This search covers 12 crystals of space group P-3m1. The target is a maximum zone-centre phonon frequency without LO shift of 657.39 cm⁻¹, with a tolerance of 20.00 cm⁻¹, and I calculate the candidates singly with PET-OMAD-S in UPET 0.3.1.

Here are the known values of the mean nearest-neighbour distance for the candidates, taken from earlier calculations.

\begin{tabular}{lr}
\hline
candidate & mean nearest-neighbour distance (Å) \\
\hline
Y3Si2Cl & 2.82 \\
ZnPtGe2 & 2.54 \\
Zr2VC3 & 2.22 \\
SiC2 & 1.63 \\
Hf2TiC3 & 2.24 \\
Li2AuCl3 & 2.58 \\
IrRu & 2.63 \\
CaCd2P2 & 2.67 \\
Ca3Bi2 & 3.20 \\
Ge3Te2S & 2.83 \\
Y3Mg2Zn & 3.15 \\
CaHg2Bi2 & 3.00 \\
\hline
\end{tabular}

Among crystals of space group P-3m1, earlier results show that a larger mean nearest-neighbour distance mostly goes with a lower maximum zone-centre phonon frequency without LO shift. I let this guide which candidate to try. The first candidate is CaCd2P2, with a maximum zone-centre phonon frequency without LO shift of 249.49 cm⁻¹. Since the result is too low, I moved to Zr2VC3, whose mean nearest-neighbour distance is smaller at 2.22 Å. The result is 650.37 cm⁻¹. With this result, I have found the crystal I was looking for, after two runs.